Among 13 crystals of space group I4mm, the workflow seeks one with a formation energy within 0.090 eV/atom of −0.615 eV/atom, calculating the formation energy with LDA in VASP 6.6.1 for one candidate at a time. The table lists the mean nearest-neighbour distance for each candidate, taken from earlier calculations.

```
candidate   mean nearest-neighbour distance (Å)
LaIrSi3                                   2.516
ZrTiGe2O6                                 1.941
SrRhGe3                                   2.575
TaNbO5                                    1.894
TaVO5                                     1.787
HfWO5                                     1.859
TiWO5                                     1.840
InBiTeO2                                  2.429
TaNbVC3                                   2.116
Ni6SbS2                                   2.249
BaHf2PbO6                                 2.162
Zr2Hf2TiN5                                2.176
ZrWO5                                     1.864
```

For crystals of space group I4mm, the formation energy is mostly higher where the mean nearest-neighbour distance is larger, according to earlier results. The next candidate is chosen on this basis.

The search starts with BaHf2PbO6, whose formation energy comes out as −3.372 eV/atom. The result lies below the target, so the search moves to a larger mean nearest-neighbour distance. LaIrSi3, at 2.516 Å, gives −0.911 eV/atom. The linear estimate from the last two results is a mean nearest-neighbour distance of about 2.559 Å. The closest candidate left is SrRhGe3, at 2.575 Å, which gives −0.654 eV/atom. This crystal is the match, found after three runs.